Calculations with PET-OMat-S in UPET 0.3.1 are used, one candidate at a time, to find which of 15 crystals that contain scandium has an elastic constant C11 of 44.87 GPa to within 10.00 GPa.

From earlier calculations, the formation energy is available for every candidate. These values appear in the table that follows.

```
candidate           formation energy (eV/atom)
ScNbSn4 (I422)                          -0.200
YScGaAu (F-43m)                         -0.695
Sc2AlSb3 (P-6m2)                        -0.493
Sc2GeTe (I-42d)                         -0.524
ScNbGe4 (I422)                          -0.162
Sc6Cr2CN (Fm-3m)                        -0.328
ScAlBi2 (R3m)                            0.000
LaSc2N3 (P-3m1)                         -1.617
YSc2InN4 (I-4m2)                        -1.312
Sc3GeSn (Pm-3m)                         -0.408
Sc2TeSe (R-3m)                          -1.366
La3ScBr3 (Pm-3m)                        -1.018
YSc6N7 (R-3m)                           -1.919
ScAl2N3 (I-4m2)                         -1.441
Y2ScAlIn4N8 (P3m1)                      -0.692
```

As earlier results for crystals that contain scandium show, those with a higher formation energy tend to have a lower elastic constant C11, which serves as a guide in choosing candidates.

First, La3ScBr3 is calculated, giving an elastic constant C11 of 70.12 GPa. Since the value is too high, a crystal with a higher formation energy is chosen next. This is YScGaAu, with -0.695 eV/atom, and it gives 102.56 GPa. The result for YScGaAu moved away from the target, against the rule of thumb, so formation energy is not all that counts. The search continues. To bring the value down, the next candidate is Sc3GeSn, whose formation energy is higher at -0.408 eV/atom. The result is 177.93 GPa. Moving away from the target, the result for Sc3GeSn runs against the rule of thumb, and formation energy evidently is not all that counts. The search goes on. With the value too high, ScAlBi2 follows, having a higher formation energy of 0.000 eV/atom. It gives 46.73 GPa. The tolerance is satisfied, which identifies this crystal as the one the search was looking for.